The target is a volume per atom of 11.439 Å³ for Ta4Nb3C7 (R-3m), with a tolerance of 0.030 Å³. The setting varied is biaxial strain in the (0001) plane, and each point is calculated with PET-OMat-S in UPET 0.3.1. The accessible settings are limited to -2, -1, 0, +1 and +2 %.

At -2 %, the first calculation yields 11.060 Å³.

The value so far is too low. Since stretching a crystal usually gives it more volume, the next run uses -1 %, which gives 11.190 Å³.

The last two runs, joined by a straight line, point to about +0.9 %. At +1 %, the nearest setting available, the result is 11.444 Å³.

That matches the target of 11.439 Å³ within the tolerance, and the search stops here.